### Pressure required for a target mean nearest-neighbour distance in LuScSi2O7 (C2)

Target: a mean nearest-neighbour distance of 1.720 Å for LuScSi2O7 (C2), to within 0.001 Å. Variable: pressure. Calculations: SevenNet-0+D3(BJ), SevenNet. Calculations are available only at 0, 2, 4 and 8 GPa.

The search begins at 0 GPa with a result of 1.728 Å. It is known that pressure usually brings the atoms closer together. As the value so far is too high, the search continued with 2 GPa. The result was 1.723 Å. A straight line through the last two results puts the target near 3.2 GPa. At 4 GPa, the nearest setting available, the value is 1.718 Å. The target 1.720 Å lies between the results for 2 GPa and 4 GPa, which are adjacent settings. Neither is within the tolerance. Of the two, 4 GPa is closer (1.718 Å). A straight line between them gives about 3.2 GPa for the target.